**Finding a crystal with the required volume per atom among crystals that contain zinc**

Problem: which of the 13 crystals that contain zinc has a volume per atom of 34.0 Å³, to within 0.9 Å³? The volume per atom is calculated with MACE-MPA-0+D3(BJ) in MACE, one candidate at a time. The mean atomic mass, already known for each candidate, is listed below.

```
candidate  structure  mean atomic mass (u)
Zn3CdO4         Amm2                  46.6
Mg4ZnO5         C2/m                  24.3
Sr2ZnB2O6       C2/m                  32.6
Zn2SeS         P-4m2                  60.4
NaZnCO3F       P-6m2                  23.9
Cs3ZnCl5      I4/mcm                  71.3
Zn4TeS3        P-43m                  60.7
ZnHgSnTe3         Cm                 127.9
ZnHgSeS         P3m1                  94.3
Zn2TeSe        P-4m2                  84.3
Cs2ZnS2O6       R-3m                  44.7
ZnSnO3           R3m                  46.4
ZnBe3Te3S        R3m                  63.4
```

Earlier results for crystals that contain zinc show that those with a higher mean atomic mass mostly have a larger volume per atom. This guides the choice. The first candidate is NaZnCO3F. Its volume per atom comes out at 11.8 Å³. Too low, so ZnHgSeS is tried next, with its higher mean atomic mass of 94.3 u. Result: 24.3 Å³. Since the value falls short of the target, we choose a higher mean atomic mass: ZnHgSnTe3 (127.9 u), which gives 34.3 Å³. This is the crystal we were looking for, so the search ends here.